Goal: a substitution energy of 3.6 eV, within 0.2 eV, among 12 indium-doped crystals. Candidates are run singly with r2SCAN in the unnamed code. The change in volume per atom of each candidate is known from earlier calculations and is listed below.

| candidate | crystal structure | defect | change in volume (%) |
|---|---|---|---|
| MgCN2 | R-3m | In-doped, cell of 64 atoms | 1.90 |
| MgZnSi2O6 | R3 | In-doped, cell of 40 atoms | 4.07 |
| Y3Pt4 | R-3 | In-doped, cell of 28 atoms | 1.42 |
| TiAl5Ru6 | Cmmm | In-doped, cell of 36 atoms | 1.39 |
| BaMgAgGe2 | I-4m2 | In-doped, cell of 45 atoms | 1.08 |
| BiVO4 | I4_1/a | In-doped, cell of 24 atoms | −3.62 |
| MgGa2SiN4 | I-42m | In-doped, cell of 40 atoms | 1.68 |
| ZnGa2SiAs4 | I-42m | In-doped, cell of 40 atoms | 1.17 |
| ZnS | P6_3mc | In-doped, cell of 32 atoms | 2.88 |
| AgSn2 | fluorite | In-doped, cell of 24 atoms | −0.38 |
| MoSiSn | P3_212 | In-doped, cell of 27 atoms | 0.07 |
| Ge3Sn | R3m | In-doped, cell of 28 atoms | 1.55 |

In earlier results for indium-doped crystals, the change in volume per atom and the substitution energy mostly rise together. A candidate with a larger change in volume per atom is therefore expected to have a higher substitution energy.

1. The first candidate is In-doped MoSiSn, with a substitution energy of −0.1 eV.
2. The value is too low. In-doped ZnS, whose change in volume per atom is larger at 2.88 %, gives 2.1 eV.
3. To raise the value, In-doped MgZnSi2O6 (change in volume per atom 4.07 %, so larger) is tried: 6.8 eV.

The search rule, applied to the data collected, narrows the required change in volume per atom to between 2.88 % and 4.07 %. None of the candidates still untested lies inside these limits. In-doped ZnS came closest, with 2.1 eV. The search is therefore stopped without a crystal that meets the target of 3.6 eV.